Search over biaxial strain in the (001) plane for a target band gap in Ba3ZrTi2O9 (Amm2)

This search looks for the biaxial strain in the (001) plane that brings the band gap of Ba3ZrTi2O9 (Amm2) to 2.03 eV within 0.01 eV. All runs use PBEsol in the unnamed code. The available settings were limited to -1, 0, +1 and +2 %.

With the setting at 0 %, the first result is 2.13 eV. A second run at +1 % is needed, because the value is too high and one point alone does not show the direction. It gives 2.08 eV. Drawing a straight line through the last two results puts the target at about +2.0 %. Of the available settings, +2 % is nearest, and it gives 2.03 eV. This is within the tolerance, and the search ends after three runs.